Calculations with r2SCAN in VASP 6.6.1 determine the strain along [100] under uniaxial stress at which the mean nearest-neighbour distance of Al2CuO4 (Imma) comes to 1.830 Å, within 0.001 Å. The choice of setting is restricted to -3, -2, -1 and 0 %.

At 0 %, the first result is 1.840 Å.

The value so far is too high. Since stretching a crystal usually moves its atoms apart, the next setting is -2 %, which gives 1.833 Å.

A linear estimate from the last two runs puts the target near -2.9 %. The closest setting available is -3 %, which gives 1.829 Å.

The result is within the tolerance, so the search stops here, after three runs.